## Share of Sr replaced by Ba and the Poisson's ratio of SrF2 (fluorite)

This section asks one question. What share of Sr replaced by Ba gives SrF2 (fluorite) a Poisson's ratio of 0.314, within 0.001? Runs with PBEsol in VASP settle it. The available settings are 0, 25, 50, 75 and 100 %. No others can be used.

A first run at 100 % gives 0.317. The search started from an extreme setting. That run gave a value that was too high. All remaining settings therefore lie on one side. The next choice was 75 %, which gave 0.314. The value falls within the tolerance. The search took two runs in all.